# A target band gap among crystals that contain aluminium

The goal is to find, among 11 crystals that contain aluminium, a crystal with a band gap of 0.593 eV. A deviation of 0.100 eV is accepted. The band gap of each candidate is computed separately with PBE in ABINIT. The atomic positions and cell shapes were taken from a prior PBEsol relaxation.

The known mean atomic mass of each candidate is given in the following table.

\begin{tabular}{lr}
\hline
candidate & mean atomic mass (u) \\
\hline
Ba3Al2Si2 (Immm) & 74.6 \\
Al3Ir (Pmm2) & 68.3 \\
Al4As3P (P-43m) & 45.5 \\
GaAlP2 (R3m) & 39.7 \\
ScAlO3 (R3c) & 24.0 \\
AlCd (CsCl type) & 69.7 \\
Al2GaInAs3P (Amm2) & 61.8 \\
AlGa2N3 (Cmc2\_1) & 34.7 \\
AlInO3 (R3m) & 38.0 \\
AlGaInAs3 (P3m1) & 72.7 \\
ScAlGa2P4 (I2\_12\_12\_1) & 41.9 \\
\hline
\end{tabular}

Earlier results for crystals that contain aluminium show that those with a higher mean atomic mass mostly have a smaller band gap. This trend guides the choice of candidates. Candidate one is AlGa2N3. Its calculated band gap is 2.701 eV. The value is above the target. The next candidate needs a higher mean atomic mass. Al2GaInAs3P has 61.8 u and gives 0.543 eV. The tolerance is met by this crystal. The search took two runs in total.